Which of the crystals of three elements reaches a given band gap

The question here is which of 10 crystals of three elements reaches a band gap of 1.99 eV, within 0.20 eV. Candidates are calculated one after the other with LDA, using Quantum ESPRESSO 7.5. The calculations use structures that had first been relaxed with PBEsol. The search uses the mean atomic mass of each candidate, already known and given in this table.

```
candidate         mean atomic mass (u)
MnCoAs4 (P2/m)                    68.9
HfTiO4 (R-3m)                     48.4
Li5BrCl4 (Immm)                   25.6
Ca2AsCl (P3m1)                    47.6
TaRuN2 (P-6m2)                    77.5
Mg2GeO4 (I-42d)                   26.5
Al3InNi4 (Im-3m)                  53.8
GeC2O6 (C222)                     21.4
TaNbO5 (I4mm)                     50.6
TaNb3C4 (Pm-3m)                   63.5
```

Within crystals of three elements, previous results show an opposite trend between the two properties: as the mean atomic mass increases, the band gap mostly decreases. The next candidate is chosen with this in mind.

1. The search begins with Li5BrCl4, which gives 5.37 eV.
2. To bring the result down, the search picks a crystal with a higher mean atomic mass: TaNb3C4 (63.5 u). It gives 0.00 eV.
3. To bring the result up, the search picks a crystal with a lower mean atomic mass: Ca2AsCl (47.6 u). It gives 1.55 eV.
4. The last result is too low, so a crystal with a lower mean atomic mass is next: Mg2GeO4, whose mean atomic mass is 26.5 u. It gives 3.23 eV.

This search did not find a matching crystal in four runs. Its results, read together with the search rule, place the wanted mean atomic mass between 26.5 u and 47.6 u. No untried candidate has a mean atomic mass within those bounds. The closest value obtained was 1.55 eV, for Ca2AsCl.